Aim: find which of 10 crystals that contain zirconium reaches a density of states near the Fermi level of 0.805 states/eV per atom, give or take 0.030 states/eV per atom. Method MS-B86bl, program VASP 6.6.1, one crystal at a time. The mean atomic mass is already known for every candidate:

```
candidate	mean atomic mass (u)
Zr3Sn (I4/mmm)	98
MgZr3 (I4/mmm)	74
ZrCo (CsCl type)	75
ZrNiGe (P6_3mc)	74
Zr3In (I4/mmm)	97
ZrP (P6_3/mmc)	61
ZrNi4Cu (F-43m)	65
ZrNi4Sn (F-43m)	74
ZrInNi4 (F-43m)	73
ZrHfAl4 (F-43m)	63
```

I go by a trend from earlier results for crystals that contain zirconium: the ones with a higher mean atomic mass mostly also have a higher density of states near the Fermi level. First candidate: ZrNi4Sn. Its density of states near the Fermi level comes out as 0.841 states/eV per atom. Above target, so I go to ZrInNi4, with a lower mean atomic mass of 73 u, and get 0.815 states/eV per atom. This crystal meets the target of 0.805 states/eV per atom, and the search is over.